## Searching crystals that contain potassium for a given band gap

The question is which of 13 crystals that contain potassium has a band gap of 2.5 eV, within 0.1 eV. The band gap is calculated for one candidate at a time with PBEsol in GPAW 26.7.0. Before these calculations, the structures had been relaxed with a different method, PBE. The mean atomic mass is already known for every candidate, as listed below.

| candidate | structure | mean atomic mass (u) |
|---|---|---|
| KZrAuS3 | Cmcm | 70.58 |
| KNiS2 | C2/c | 40.48 |
| K2Te | antifluorite | 68.60 |
| KYTi2O6 | Amm2 | 31.97 |
| KScZr2O6 | Amm2 | 36.25 |
| KNb2BiO6 | Pmm2 | 52.99 |
| K2ZrZnO4 | F-43m | 37.35 |
| KLaTi2O6 | Amm2 | 36.97 |
| KScTi2O6 | Amm2 | 27.58 |
| KHf2BiO6 | Pmm2 | 70.11 |
| Rb2K2SeS4 | Cmm2 | 50.70 |
| K4SeS4 | P-43m | 40.40 |
| KNaNbSbO6 | F-43m | 37.27 |

For crystals that contain potassium, earlier results show that those with a higher mean atomic mass mostly have a smaller band gap. That helps decide which candidate to try next. The first candidate, KLaTi2O6, gives 2.1 eV. Too low, so the next choice is KYTi2O6, whose mean atomic mass is lower at 31.97 u. The result is 2.3 eV. That is too low, so the next candidate should have a lower mean atomic mass: KScTi2O6, with 27.58 u. It gives 2.5 eV. This crystal matches the target within tolerance, which ends the search.